Finding a crystal with a given mean nearest-neighbour distance among crystals of space group Pmm2

We have 17 crystals of space group Pmm2. We look for one with a mean nearest-neighbour distance of 2.770 Å, within 0.010 Å. Each candidate is calculated separately with EAM, using LAMMPS. The table lists the known mean atomic mass of each candidate.

| candidate | mean atomic mass (u) |
|---|---|
| FeCo3Ni3Pt | 75 |
| Ag7Au | 119 |
| Fe2CoNi2Pt3 | 109 |
| CoCu5AgPt | 85 |
| FeCo2Pd | 70 |
| Fe3CoNi4Pd4 | 74 |
| Co6NiPd | 65 |
| CoAg3 | 96 |
| AuPd3 | 129 |
| Fe3Pd5 | 87 |
| Fe2CoNi | 57 |
| Fe2CoCu3Pt2 | 94 |
| AlCoNiPt | 85 |
| Fe2NiPt | 91 |
| FeCo7 | 59 |
| FeCoNiCu | 59 |
| FeNi4Pd2Pt | 87 |

Among crystals of space group Pmm2, a higher mean atomic mass mostly goes with a larger mean nearest-neighbour distance. This is known from earlier results, and it guides our choice.

The search begins with FeCo7, which gives 2.502 Å.

The result lies below the target. So we turn to Fe2CoNi2Pt3, which has a higher mean atomic mass of 109 u. Its value is 2.539 Å.

Too low. We move to a higher mean atomic mass and choose AuPd3 (129 u). This gives 2.772 Å.

This crystal is the one we were looking for.